For WTe2 (single layer), the question is what share of Te replaced by S gives an ionisation energy of 5.109 eV, within 0.050 eV. Runs at different settings were calculated in GPAW 26.7.0 with PBEsol. Only a fixed set of settings is available for the runs, namely 0, 33.3, 66.7 and 100 %.

A first run is made at 100 %, and it gives 5.740 eV. Since the first result was too high and it came from the setting at the very end of the range, the search had to move in the only direction left. This led to 66.7 %, which gave 5.105 eV. Since this lies within the tolerance, no further runs are needed.